At which strain along the line at right angles to a shortest lattice vector under uniaxial stress does MoTeSe (single layer) have a minimum direct gap of 1.145 eV, to within 0.008 eV? Calculations with PBE in GPAW 26.7.0 are used to answer this. We can run the calculations at -1.2, 0, +1.2 and +2.4 %, and at no other settings.

Starting at 0 %, the calculation gives 1.159 eV. Next comes +2.4 %, because the value is too high and one run alone does not tell which way to go. This gives 1.075 eV. With the target between the values at 0 % and +2.4 %, a run at +1.2 % follows, giving 1.120 eV. The search ends without a setting that meets the tolerance. Results for the neighbouring settings 0 % and +1.2 % bracket 1.145 eV, yet both miss it. Closest is 0 %, with 1.159 eV, and linear interpolation places the target near +0.4 %.

All of the runs mentioned above appear in the following table, in the order they were carried out.

```
strain (%)  minimum direct gap (eV)
0                             1.159
2.4                           1.075
1.2                           1.120
```